Which pressure gives Ti4AlSiC2 (Pm) a mean nearest-neighbour distance of 2.1452 Å, to within 0.0030 Å? Calculations with PBEsol in VASP 6.6.1 are used to find out. Consider only 0, 5, 10, 15 and 20 GPa, since runs at any other setting are not possible here.

The first run, at 10 GPa, gives 2.1311 Å. The current result is too low. It is known that pressure usually brings the atoms closer together. The search therefore moves to 0 GPa, which gives 2.1627 Å. A straight line through the last two runs reaches the target at about 5.5 GPa. The nearest available setting is 5 GPa, which gives 2.1465 Å. This lies within the tolerance, and the search ends.